A screen of crystals of space group Cm for a chosen effective electron mass

We search 10 crystals of space group Cm for an effective electron mass of 0.136 mₑ, within 0.020 mₑ, and calculate the effective electron mass for one candidate at a time with WC in SIESTA. Earlier calculations give the band gap of each candidate, as listed below.

```
candidate     band gap (eV)
Al4In2Sb3As3          0.313
MgZnGeO4              1.403
BaSrTi2O6             1.970
Zn3CdTe4              1.008
Nb2O5                 2.437
Al2Ga3Sb3P2           0.383
Al3Ga3As4P2           1.275
MgCd2HgTe4            0.757
In2SiGeO7             2.289
Al5SbAs3P             0.721
```

To choose the next candidate, I rely on earlier results for crystals of space group Cm: those with a larger band gap mostly have a larger effective electron mass. For the first candidate, BaSrTi2O6, we obtain 0.683 mₑ. Since the last value is too high, the next candidate is MgZnGeO4, with a smaller band gap of 1.403 eV. We obtain 0.280 mₑ. A straight line through the last two results places the target at a band gap of about 1.200 eV. Of the remaining candidates, Al3Ga3As4P2 comes closest (1.275 eV), and it gives 0.130 mₑ. The search stops here, after three runs, because this crystal meets the target closely enough.